Which of 15 point defects in crystals that contain nickel has a substitution energy of -0.43 eV, within 0.10 eV? To answer this, I calculated the substitution energy of one candidate after another with HSE06 in the unnamed code.

Earlier calculations provide the distance to the site's neighbours for each candidate, as listed in the following table.

| candidate | crystal structure | defect | mean distance to neighbours (Å) |
|---|---|---|---|
| Ta2Ni3 | P4/nmm | Hf-doped, cell of 40 atoms | 2.6355 |
| Ni2SiO4 | spinel | Cu-doped, cell of 28 atoms | 2.0812 |
| LaNiAuSn2 | Cmme | As-doped, cell of 30 atoms | 2.6566 |
| ZrNi2Si2 | I4/mmm | Fe-doped, cell of 25 atoms | 2.2483 |
| AlNi | CsCl type | Si-doped, cell of 32 atoms | 2.5797 |
| NiPdGe | P4/nmm | As-doped, cell of 24 atoms | 2.4951 |
| Ni2Ge | P6_3/mmc | Co-doped, cell of 36 atoms | 2.5930 |
| NiSi2 | fluorite | Mn-doped, cell of 24 atoms | 2.4124 |
| HfNi2Si2 | I4/mmm | Ge-doped, cell of 45 atoms | 2.3143 |
| NbAl5Ni2 | I4/mmm | Co-doped, cell of 32 atoms | 2.5480 |
| GeNi2O4 | spinel | Pb-doped, cell of 28 atoms | 2.0402 |
| MgGa3Ni4 | R-3m | In-doped, cell of 32 atoms | 2.5945 |
| NiCuPd4Sn2 | Pmmm | Ag-doped, cell of 32 atoms | 2.8135 |
| Al4Ni3Rh | P4/mmm | Mn-doped, cell of 32 atoms | 2.4511 |
| Nb2Ni | I4/mcm | Zr-doped, cell of 24 atoms | 3.0132 |

To choose among the candidates, I relied on earlier results for point defects in crystals that contain nickel: in these, the substitution energy is mostly lower where the distance to the site's neighbours is larger.

Starting with Cu-doped Ni2SiO4, I obtain 2.10 eV. Since the result exceeds the target, the next candidate has a larger distance to the site's neighbours. I took Hf-doped Ta2Ni3 (2.6355 Å) and obtained -0.41 eV. That is within the tolerance of the target, and I stopped the search at this crystal.